## TiNbO4 (P-4m2): the pressure required for a given lattice parameter c

The pressure at which the lattice parameter c of TiNbO4 (P-4m2) reaches 5.125 Å, within 0.005 Å, was determined by calculations with PET-OMat-S in UPET. The answer has to be looked for among 0, 1.5, 3 and 6 GPa, since runs are possible at these settings only.

A first run was made at 0 GPa and gave 5.179 Å. The run so far gave a value that is too high, and pressure usually shortens the lattice parameters. This points towards 3 GPa, which was run next and gave 5.127 Å. The target of 5.125 Å is met within the tolerance, so no further runs were needed.